Which of these 9 crystals of space group Pm-3m has a Debye temperature of 540 K, give or take 10 K? We go through them one by one, computing the Debye temperature with SevenNet-l3i5 in SevenNet.

From earlier calculations we already know the mean nearest-neighbour distance of each candidate, which is listed here:

| candidate | mean nearest-neighbour distance (Å) |
|---|---|
| CoRu2Sn | 2.61 |
| Ti4C3N | 2.16 |
| MgSc3O | 2.43 |
| AlFe3C | 2.03 |
| ZnCu3O4 | 2.13 |
| Pt4SeS3 | 2.58 |
| Zr3HfN4 | 2.30 |
| MgZn3Se4 | 2.71 |
| Zr3NbN4 | 2.29 |

So, going by earlier results for crystals of space group Pm-3m, a larger mean nearest-neighbour distance mostly means a lower Debye temperature, and that is how the candidate is chosen. We start with ZnCu3O4, and its Debye temperature comes out as 417 K. The value is too low. The next choice is therefore AlFe3C, which has a smaller mean nearest-neighbour distance of 2.03 Å, and its result is 543 K. So this is the crystal we were looking for.